### Minimum direct gap of Sn2OF5 (C2/m) as a function of strain along [010] under uniaxial stress

At which strain along [010] under uniaxial stress does the minimum direct gap of Sn2OF5 (C2/m) come to 3.03 eV, within 0.01 eV? Calculations with r2SCAN in VASP 6.6.1 are used to answer this. No runs can be made at settings other than -2.4, -1.2, 0, +1.2 and +2.4 %.

The initial run is at +2.4 %. It gives 2.93 eV.
Starting from an extreme setting gave a value that is too low. That leaves settings on one side only, and the next run, with 0 %, gives 2.99 eV.
The linear estimate from the last two runs is about −1.6 %. The closest setting that can be run is −1.2 %, and it gives 3.03 eV.
With this result the target of 3.03 eV is met within the tolerance, after three runs in total.